# Searching films that contain zinc for a target electron affinity

The target is an electron affinity of 3.451 eV, within 0.050 eV. There are 10 films that contain zinc to choose from. Candidates are calculated one by one, using PBEsol+D3 in SIESTA 5.4.2. For each candidate, the mean nearest-neighbour distance has already been calculated. The values are collected below.

| candidate | crystal structure | film | mean nearest-neighbour distance (Å) |
|---|---|---|---|
| ZnO(110) | zinc blende | 8.1 Å | 1.921 |
| Zn2TeSe(10-10) | – | 7 Å, Se at the surface | 2.459 |
| ZnTe(10-10) | – | 7 Å, Te at the surface | 2.581 |
| ZnHg2Te3(010) | Imm2 | 6.9 Å | 2.705 |
| Zn3Te2Se(11-20) | P3m1 | 8.5 Å | 2.520 |
| K2Zn6O7(100) | P4_2/mnm | 10.8 Å | 2.015 |
| ZnS(110) | zinc blende | 9.6 Å | 2.291 |
| Zn2CdO3(110) | Cmc2_1 | 10.1 Å | 1.969 |
| MgZnSe2(11-20) | R3m | 6.1 Å | 2.452 |
| ZnF2(110) | rutile | 6.8 Å | 1.968 |

Earlier results cover films that contain zinc. In them, the electron affinity is mostly smaller where the mean nearest-neighbour distance is larger. This helps decide which candidate to try.

Start with Zn2TeSe(10-10). The calculation gives 3.649 eV. The value is too high. The next crystal, ZnTe(10-10), has a larger mean nearest-neighbour distance: 2.581 Å. It gives 3.294 eV. Use a straight line through the two latest results. It suggests a mean nearest-neighbour distance of about 2.527 Å. The nearest candidate left is Zn3Te2Se(11-20), at 2.520 Å. It gives 3.488 eV. The value lies within the tolerance. The crystal we wanted has been found.